Setting the biaxial strain in the (001) plane to reach a chosen mean nearest-neighbour distance in ScInGeSe4 (I-4m2)

The task is to set the biaxial strain in the (001) plane so that the mean nearest-neighbour distance of ScInGeSe4 (I-4m2) is 2.694 Å, give or take 0.001 Å. We use PBEsol calculations in VASP 6.6.1. Only the following settings are possible for the runs: 0, +1, +2 and +3 %.

At +3 %, the first run gives 2.675 Å. The search started at one end of the range, and the result was too low. That leaves only the settings on one side. I chose +1 % for the next run. The result was 2.694 Å. This is within the tolerance, and the search is finished.